The question addressed was which of 10 crystals that contain selenium attains a minimum direct gap of 0.35 eV, within 0.03 eV. The minimum direct gap was calculated successively for single candidates, using PBEsol with SIESTA. Prior to these calculations, the structures were relaxed with r2SCAN.

Known values of the mean atomic mass for the candidates are listed as follows.

| candidate | mean atomic mass (u) |
|---|---|
| CdAg2SiSe4 (I-42m) | 84.0 |
| Cu3AsSe3 (R3c) | 71.8 |
| La2ScAlSe6 (Fm-3m) | 82.4 |
| AlGaAg2Se4 (I-4) | 78.5 |
| Tl3AsSe3 (R3m) | 132.1 |
| Pb8TeSe7 (C2/m) | 146.1 |
| Cd4Hg2SeS5 (P3m1) | 90.8 |
| Zn2SeS (P3m1) | 60.4 |
| Hg2Pb4SeS5 (P3m1) | 122.4 |
| MgPbSeS (P-6m2) | 85.6 |

Since, for crystals that contain selenium, a higher mean atomic mass has mostly been accompanied by a smaller minimum direct gap in earlier results, candidates are chosen with this in view.

A first calculation for Hg2Pb4SeS5 gave 0.56 eV. The value exceeds the target. Accordingly, Tl3AsSe3, whose mean atomic mass is higher at 132.1 u, was calculated next and yielded 0.74 eV. Contrary to the rule of thumb, the result for Tl3AsSe3 departed from the target. The mean atomic mass alone is thus insufficient as a guide, and the search was continued. Since the last result was too high, a candidate with a higher mean atomic mass was taken. For Pb8TeSe7 (146.1 u), 0.34 eV was obtained. This crystal is therefore the one that was sought, and the search is ended.